### Mean nearest-neighbour distance of HfSeS (C2/m) as a function of pressure

We want the pressure at which HfSeS (C2/m) has a mean nearest-neighbour distance of 2.572 Å, with a tolerance of 0.002 Å. Each run is an r2SCAN+rVV10 calculation in VASP 6.6.1. The available settings are 0, 1.5, 3, 4.5 and 6 GPa. Values between them cannot be run.

Starting at 4.5 GPa, the calculation gives 2.555 Å.

The next run uses 1.5 GPa and gives 2.571 Å. This choice follows from two facts: the value so far is too low, and pressure usually brings the atoms closer together. This lies within the tolerance around the target, and the search is complete after two runs.